Which of 10 crystals of space group R3 that contain copper has a bulk modulus of 123.0 GPa, within 3.0 GPa? To find out, the bulk modulus is calculated with PET-OMat-S in UPET, one candidate at a time. Previous calculations supply the starting point here, namely the mean nearest-neighbour distance of each candidate:

```
candidate	mean nearest-neighbour distance (Å)
Al4CuPt3	2.58
TiCuSn2O6	1.98
VCuGe2O6	1.92
CrCuGe2O6	1.92
Al4NiCu3	2.46
Al5Cu5Ru2	2.53
In6NiCu2Ag3Au3	2.72
CrCuSn2O6	2.05
In6Ni2CuAg3Au3	2.71
FeCuSn2O6	2.04
```

The choice is guided by a trend seen in earlier results for crystals of space group R3 that contain copper: those with a larger mean nearest-neighbour distance mostly have a lower bulk modulus.

The search starts with FeCuSn2O6, which gives 146.7 GPa. That is too high, so the next candidate should have a larger mean nearest-neighbour distance: Al4NiCu3, with 2.46 Å. It gives 124.3 GPa. The result sits close enough to the target to settle the matter, and the search ends with this crystal after two runs.